The task here is to find, among 11 films with (0001) faces, a crystal whose surface energy is 1.94 J/m² within 0.10 J/m². Each candidate is calculated in turn with WC in SIESTA. The following table gives the mean nearest-neighbour distance for each candidate. All values come from earlier calculations.

```
candidate	crystal structure	film	mean nearest-neighbour distance (Å)
Pb(0001)	hcp	14.6 Å	3.4320
Li3Ag(0001)	P6_3/mmc	7.0 Å	2.7529
GeO2(0001)	P3_121	5.6 Å	1.7241
Ti2O3(0001)	R-3c	9.3 Å	1.9252
CoNi2(0001)	P-3m1	6.0 Å	2.4158
Ga2Se3(0001)	R-3c	8.8 Å	2.5801
Rh2O3(0001)	R-3c	4.7 Å	1.9465
Ag3Sn(0001)	P6_3/mmc	7.1 Å	2.9567
In2O3(0001)	R-3c	4.9 Å	2.0523
Si3N4(0001)	P6_3/m	7.3 Å	1.6901
Fe3Ni2(0001)	R-3m	8.1 Å	2.3225
```

The search is guided by a trend seen in earlier results for films with (0001) faces, namely that those with a larger mean nearest-neighbour distance mostly have a lower surface energy.

The first candidate is Rh2O3(0001). Its surface energy is 1.47 J/m².

Since the value is too low, we choose Si3N4(0001), which has a smaller mean nearest-neighbour distance of 1.6901 Å. The calculation yields 3.00 J/m².

A straight line through the last two results puts the target at a mean nearest-neighbour distance of about 1.8677 Å. Of the candidates left, Ti2O3(0001) comes nearest, at 1.9252 Å, and it gives 1.97 J/m².

With this value inside the tolerance, the search is complete after three runs, and this crystal is the one sought.